### Search of crystals that contain arsenic for a target minimum direct gap

Objective: identify which of 9 crystals that contain arsenic has a minimum direct gap of 0.291 eV, within 0.050 eV. The minimum direct gap is calculated with r2SCAN+rVV10 in VASP 6.6.1, one candidate at a time. The crystal structures were relaxed beforehand with a different method, PBEsol.

The table below gives the mean atomic mass of every candidate, which is known beforehand.

```
candidate           mean atomic mass (u)
Al6Sb2AsP3 (Pm)                     47.8
Ga3In2As5 (R3m)                     81.3
Al2GaIn3As3P3 (Cm)                  65.5
B6Sb2AsP3 (Pm)                      39.7
KAsS2 (R-3m)                        44.5
Ga6Sb2AsP3 (Pm)                     69.1
BeSnAs2 (R3m)                       69.4
Al3Ga2InAs6 (Cm)                    65.4
Al4SbAs2P (Pmm2)                    51.3
```

Within crystals that contain arsenic, earlier results link a higher mean atomic mass to a smaller minimum direct gap in most cases. The selection relies on this.

Starting with Ga3In2As5, the calculated minimum direct gap is 0.211 eV. The result is below the target, so the next candidate has a lower mean atomic mass: Ga6Sb2AsP3, at 69.1 u. It gives 0.276 eV. This is the crystal sought, and the search ends.